Calculations with PBEsol in Quantum ESPRESSO are used to search 14 crystals that contain palladium for one with a net spin moment per atom of 0.866 μB, within 0.060 μB. Only one candidate is calculated at a time.

Earlier calculations give the density of states near the Fermi level of the candidates, which is tabulated below.

| candidate | DOS within 0.2 eV of the Fermi level (states/eV per atom) |
|---|---|
| Co3Pd (Imm2) | 0.90 |
| FeCo2Pd2 (R3m) | 0.96 |
| CoPd (CsCl type) | 1.64 |
| CoNi6Pd (Pmm2) | 1.55 |
| CoNi2Pd2 (I4mm) | 1.34 |
| AlNi6Pd (P4/mmm) | 1.29 |
| CoNi2Pd (P-6m2) | 1.20 |
| Mn2PdPt (Pmmm) | 0.45 |
| MnFePdPt (Cmmm) | 0.95 |
| Fe3Pd (Immm) | 0.78 |
| FeCoNiPd (Pmmm) | 0.75 |
| Mn2Pd5Pt (P4/mmm) | 1.01 |
| FeNi4Pd2 (C2/m) | 1.22 |
| Ni5Pd2 (C2/m) | 1.61 |

Earlier results for crystals that contain palladium show that those with a higher density of states near the Fermi level mostly have a smaller net spin moment per atom. This is used to guide the choice of the next candidate. The search is begun with FeCo2Pd2, for which 1.357 μB is obtained. This is too high, so a crystal with a higher density of states near the Fermi level is taken next: AlNi6Pd, whose density of states near the Fermi level is 1.29 states/eV per atom. It gives 0.297 μB. A straight line through the last two results puts the target at a density of states near the Fermi level of about 1.11 states/eV per atom. Of the remaining candidates, CoNi2Pd comes nearest (1.20 states/eV per atom), and it gives 0.853 μB. Since the target of 0.866 μB is met within the tolerance, this crystal is taken as the answer.